This entry determines, by calculations with MACE-MPA-0 in MACE 0.3.16, the biaxial strain in the (0001) plane that brings the density of GaCuSe2 (P6_3/mmc) to 5.406 g/cm³ within 0.030 g/cm³. The settings open to calculation are restricted to -3, -1.5, 0, +1.5 and +3 %.

The initial run is made at 0 % and gives 5.163 g/cm³. The search has so far produced a value that is too low. Because stretching a crystal usually lowers its density, it proceeds to -1.5 %, where the result is 5.292 g/cm³.

A straight line through the last two runs reaches the target at about -2.8 %. The nearest available setting, -3 %, gives 5.426 g/cm³. This falls within the tolerance of the target, so the search ends.